At which pressure does the shortest interatomic distance of SiC (P6_3mc) come to 1.852 Å? The answer is found by calculations with PBE in the unnamed code. A deviation of up to 0.004 Å is accepted. Only the settings -2, -1, 0, 0.9, 2.1, 4.5, 9, 15, 22.5 and 30 GPa are available for runs.

The starting setting is 4.5 GPa. The calculated value there is 1.881 Å. The value so far is too high. Since pressure usually brings the atoms closer together, the next setting is taken from the side this points to. That setting is 9 GPa. It gives 1.869 Å. A straight line through the last two runs reaches the target at about 15.37 GPa. The nearest available setting is 15 GPa. The run at 15 GPa gives 1.854 Å. This value lies within the tolerance. The search is complete after three runs.